At which biaxial strain in its plane does the mean nearest-neighbour distance of SnSe2 (single layer) come to 2.752 Å? The answer is found by calculations with PBE in GPAW. A deviation of up to 0.001 Å is accepted. Only the settings 0, +0.5, +1 and +2 % are available for runs.

Run one uses 0 %. It yields 2.741 Å.
The current value is too low. It is known that stretching a crystal usually moves its atoms apart. The search therefore moves to +0.5 %, which gives 2.747 Å.
A linear estimate from the last two runs puts the target near +0.92 %. The closest setting that can be used is +1 %. It gives 2.752 Å.
The result matches the target of 2.752 Å within the tolerance. No further runs are needed.